Calculations with PBE in CP2K are used to search 13 crystals with the Heusler structure for a lattice parameter a of 6.066 Å, within 0.020 Å. One candidate is calculated at a time. The table below lists the known mean atomic mass for each candidate.

| candidate | mean atomic mass (u) |
|---|---|
| LiGa2Pt | 85.4 |
| AlOs2W | 147.8 |
| VCo2Sn | 71.9 |
| Ti2PtMo | 96.7 |
| Ta2ZnMo | 130.8 |
| Ni2AgSn | 86.0 |
| ScZn2Au | 93.2 |
| Ta2CdMo | 142.6 |
| Ta2HgMo | 164.6 |
| Zn2RhRu | 83.7 |
| TiNbRu2 | 85.7 |
| LiZn2Ir | 82.5 |
| Mn2WSn | 103.1 |

Within crystals with the Heusler structure, earlier results show a larger lattice parameter a for most of those with a higher mean atomic mass. This serves as a guide in choosing among the candidates.

1. A first calculation, for Ta2HgMo, gives 6.613 Å.
2. The result lies above the target, so LiZn2Ir is taken next because of its lower mean atomic mass of 82.5 u. It gives 6.052 Å.

This crystal matches the target of 6.066 Å within the tolerance. The search ends after two runs.